Calculations with PBEsol (VASP) were used to establish which biaxial strain in the (0001) plane brings the mean nearest-neighbour distance of ZnCdHgTe3 (P3m1) to 2.6920 Å, with a tolerance of 0.0010 Å. Runs are restricted to -3.6, -2.4, -1.2 and 0 %.

A value of 2.7210 Å is obtained in the first run, at 0 %. So far the result is too high, and stretching a crystal usually moves its atoms apart. The search therefore moves to -2.4 %, where the value is 2.7007 Å. A linear estimate from the last two points puts the target near -3.4 %, so the next run is at -3.6 %, the closest available setting. It yields 2.6920 Å. With this value inside the tolerance, the search is complete.